## Band gap of ZnTe (wurtzite) as a function of biaxial strain in the (0001) plane

Which biaxial strain in the (0001) plane gives ZnTe (wurtzite) a band gap of 1.759 eV, within 0.010 eV? Runs with GLLB-SC in GPAW settle it. All geometries come from an earlier relaxation with r2SCAN. The search is limited to -1.2, 0, +1.2 and +2.4 %, as runs at other settings are not possible.

First run: 0 %, result 1.988 eV. The result is too high, and a single run cannot tell which way to move. At +1.2 % it is 1.940 eV. The step helped but not enough. Going further, to +2.4 %, gives 1.758 eV. Close enough to the target. Search finished after three runs.